How the strain normal to the plane of VPtSiGe (Pm) responds to biaxial strain in the (001) plane

The aim is to find the biaxial strain in the (001) plane at which the strain normal to the plane of VPtSiGe (Pm) reaches 1.43 %, within 0.30 %. Calculations with PET-OMat-S in UPET answer this. The set of possible settings was limited to -3, -1.5, +1.5 and +3 %.

The first run, at +3 %, gives -3.15 %.

The value obtained so far is too low. Since a crystal that is stretched in a plane usually gets thinner across it, the search moves to +1.5 %. This run gives -1.55 %.

Fitting a straight line to the last two runs points to about -1.3 %. We take -1.5 % as the nearest option. The result is 1.56 %.

The result is within the tolerance. No further runs are needed.